### The minimum direct gap of crystals that contain aluminium and the search for a specified value

The task is to identify which of 12 crystals that contain aluminium has a minimum direct gap of 1.73 eV, within 0.10 eV. The minimum direct gap is calculated with r2SCAN in VASP, one candidate at a time. Prior to these calculations, all structures were relaxed with PBEsol. The following table gives the known mean atomic mass for every candidate.

| candidate | structure | mean atomic mass (u) |
|---|---|---|
| Al3InCd2O8 | Cm | 39 |
| AlBN2 | R-3m | 16 |
| Sc4AlN5 | C2/m | 28 |
| Al2GaSb2P | Cm | 66 |
| ScAlGaInN4 | Imma | 39 |
| Al3GaO6 | R-3 | 25 |
| AlInSbP | Pmm2 | 74 |
| Al5InP6 | P3m1 | 36 |
| Al2SiGeO7 | Cm | 24 |
| LiAl4Ag3O8 | C2 | 35 |
| Al2Ga3Sb4As | Imm2 | 83 |
| AlGaO3 | Pmn2_1 | 29 |

The choice of candidates is guided by earlier results for crystals that contain aluminium, in which a higher mean atomic mass mostly accompanies a smaller minimum direct gap. The search begins with Al3GaO6, which gives 5.64 eV. As the result exceeds the target, the next candidate should have a higher mean atomic mass. Al2Ga3Sb4As, at 83 u, is chosen and yields 0.83 eV. According to a linear estimate based on the last two results, the target corresponds to a mean atomic mass of about 72 u. AlInSbP, at 74 u, is the closest candidate remaining and gives 0.64 eV. The result for AlInSbP moved away from the target, contrary to the rule of thumb. The mean atomic mass is evidently not the only factor, and the search continues. As the result falls short of the target, the next candidate should have a lower mean atomic mass. Al2GaSb2P, at 66 u, is chosen and yields 1.17 eV. Since the result is too low, the search moves to a lower mean atomic mass. The candidate Al3InCd2O8, whose mean atomic mass is 39 u, gives 1.75 eV. It is thus the crystal that was sought, and the search ends here.